The task is to find the strain along [100] under uniaxial stress at which YAl2GaN4 (C2/m) has a uniaxial stress of 4.283 GPa, within 0.400 GPa. The runs use LDA in CP2K 2026.2. Runs can be made only at -1, -0.5, +0.5 and +1 %. Settings in between cannot be run.

First run: -1 %, giving -4.289 GPa. Because more stretching needs more tensile stress and the current value is too low, the next setting to try is -0.5 %. This yields -2.139 GPa.

By a linear estimate the target lies near +0.99 %. The nearest setting available is +1 %. Result: 4.252 GPa. The target was 4.283 GPa. This result is within the tolerance, so the search ends.